Biaxial strain in the (0001) plane needed for a given mean nearest-neighbour distance in LaZnNi2 (P6_3/mmc)

We search for the biaxial strain in the (0001) plane that brings the mean nearest-neighbour distance of LaZnNi2 (P6_3/mmc) to 2.6358 Å. The tolerance is 0.0010 Å. All runs use MACE-MPA-0 in MACE. The runs are limited to -2.4, -1.2, 0, +1.2 and +2.4 %.

The first run, at +2.4 %, gives 2.6590 Å. The value so far is too high. We know that stretching a crystal usually moves its atoms apart. This points to +1.2 % as the next setting. It gives 2.6534 Å.

A straight line through the two latest points suggests -2.6 %. Running at -2.4 %, as close as the settings allow, gives 2.6353 Å. The tolerance is met, so the search ends. It took three runs in total.